# Locating a required minimum direct gap among crystals of three elements

The question is which of 11 crystals of three elements reaches a minimum direct gap of 4.4 eV to within 0.1 eV. Candidates are calculated one after another with EV93 in VASP. The crystal structures had been relaxed beforehand with HSE06.

The candidates with their known mean atomic mass are as follows.

| candidate | mean atomic mass (u) |
|---|---|
| BaMoO4 (I4_1/a) | 49.55 |
| CaCu2S2 (P-3m1) | 46.26 |
| ZnCN2 (I-42d) | 26.35 |
| Sc2TeS2 (Immm) | 56.33 |
| Bi2SeO2 (I4/mmm) | 105.79 |
| GaBiO3 (Pcca) | 65.34 |
| Ba3Lu2O6 (I4/mmm) | 77.99 |
| VAuO3 (R-3) | 59.18 |
| Zn2HgS3 (P1) | 71.25 |
| NbGaO4 (P2/c) | 37.77 |
| Zn2HgTe3 (P1) | 119.02 |

Among crystals of three elements, earlier calculations indicate that a higher mean atomic mass usually goes with a smaller minimum direct gap, and the search is guided accordingly.

The search starts with Zn2HgTe3, which gives 0.4 eV. The result falls short of the target. The next candidate therefore has a lower mean atomic mass: NbGaO4 (37.77 u), which gives 3.5 eV. Too low. Moving to a lower mean atomic mass, the search takes ZnCN2, whose mean atomic mass is 26.35 u, and obtains 4.4 eV. This crystal meets the target of 4.4 eV, which concludes the search after three runs.